## Locating a target band gap among crystals that contain silicon

Which of 16 crystals that contain silicon reaches a band gap of 1.5 eV, within 0.2 eV? Each candidate is calculated in turn with PBE+D3 in SIESTA.

Already known for each candidate is the mean atomic mass, listed as follows.

<table>
<tr><th>candidate</th><th>mean atomic mass (u)</th></tr>
<tr><td>Mg2SiSnP4 (I-4)</td><td>39.91</td></tr>
<tr><td>Al2In2SiO8 (C2/m)</td><td>33.82</td></tr>
<tr><td>Si3N4 (P6_3/m)</td><td>20.04</td></tr>
<tr><td>Mg2SiO4 (P-3m1)</td><td>20.10</td></tr>
<tr><td>SiSnPb2O6 (R-3)</td><td>65.72</td></tr>
<tr><td>SiO2 (C2)</td><td>20.03</td></tr>
<tr><td>CdSiN2 (R3m)</td><td>42.13</td></tr>
<tr><td>Mg3SiSn2N6 (P31m)</td><td>35.21</td></tr>
<tr><td>Si2SnO6 (C2)</td><td>30.10</td></tr>
<tr><td>LaAlSi (I4_1md)</td><td>64.66</td></tr>
<tr><td>SiS2 (Ibam)</td><td>30.74</td></tr>
<tr><td>Mg2SiO4 (spinel)</td><td>20.10</td></tr>
<tr><td>SiGe2SnO8 (P2)</td><td>35.00</td></tr>
<tr><td>Si2SnS6 (C2)</td><td>40.80</td></tr>
<tr><td>MgZnSiO4 (Imma)</td><td>25.97</td></tr>
<tr><td>Si2As2O (Cmc2_1)</td><td>44.40</td></tr>
</table>

The choice is guided by earlier results for crystals that contain silicon, in which the band gap is mostly smaller where the mean atomic mass is higher.

Starting with Mg3SiSn2N6, the result is 0.0 eV. Since the result is too low, Mg2SiO4 (P-3m1) is taken next, with its lower mean atomic mass of 20.10 u. It gives 4.6 eV. The last two results, joined by a straight line, point to a mean atomic mass of about 30.28 u. Of the remaining crystals, Si2SnO6, with 30.10 u, is closest and gives 3.1 eV. Too high. Moving to a higher mean atomic mass, the next candidate is SiGe2SnO8 (35.00 u), which gives 1.6 eV. This crystal matches the target, and the search ends here.